### Search among films with (10-10) faces for a target surface energy

The question was which of 14 films with (10-10) faces has a surface energy of 0.757 J/m², within 0.100 J/m². We calculated the surface energy for one candidate at a time with PBE in VASP. The mean nearest-neighbour distance of each candidate was already known from earlier calculations and is listed below.

| candidate | crystal structure | film | mean nearest-neighbour distance (Å) |
|---|---|---|---|
| TiVC2(10-10) | R-3m | 3.5 Å | 1.983 |
| TiAl3Ni2(10-10) | P-3m1 | 9.7 Å | 2.469 |
| Si5SnC6(10-10) | P31m | 4.8 Å | 1.829 |
| Al2Co(10-10) | P-3m1 | 9.5 Å | 2.525 |
| AlAs(10-10) | wurtzite | 14.0 Å | 2.451 |
| GaSb(10-10) | wurtzite | 3.8 Å | 2.661 |
| CuSn(10-10) | NiAs type | 14.2 Å | 2.606 |
| VMoN2(10-10) | P-3m1 | 9.7 Å | 2.042 |
| Ti2CN(10-10) | R-3m | 5.2 Å | 1.955 |
| CdS(10-10) | wurtzite | 7.3 Å | 2.487 |
| InCd3(10-10) | R-3m | 4.8 Å | 3.067 |
| Ni2Ge(10-10) | P6_3/mmc | 3.5 Å | 2.364 |
| NiPd(10-10) | R-3m | 3.9 Å | 2.491 |
| MgAl(10-10) | R-3m | 5.3 Å | 2.834 |

Earlier results for films with (10-10) faces showed that those with a larger mean nearest-neighbour distance mostly have a lower surface energy. This guided the choice of candidates.

The first candidate was Ti2CN(10-10), and its surface energy came out as 3.465 J/m². Too high. The next candidate, MgAl(10-10), had a larger mean nearest-neighbour distance of 2.834 Å and came out at 0.712 J/m². The result was within the tolerance, and the search ended with this crystal.